At which strain along [001] under uniaxial stress does the transverse strain of WGe2 (I4/mmm) reach −0.129 %? A deviation of 0.030 % is allowed. The runs use MACE-MPA-0 in MACE. The settings at which a calculation may be performed are restricted to -1.5, -0.75, +0.75 and +1.5 %.

At +1.5 %, the first run yields −0.255 %. So far the result was too low. It is known that a crystal that is stretched in one direction usually shrinks across it. That pointed to +0.75 % as the next setting. The run gave −0.135 %. The target is met within the tolerance. That ends the search after two runs.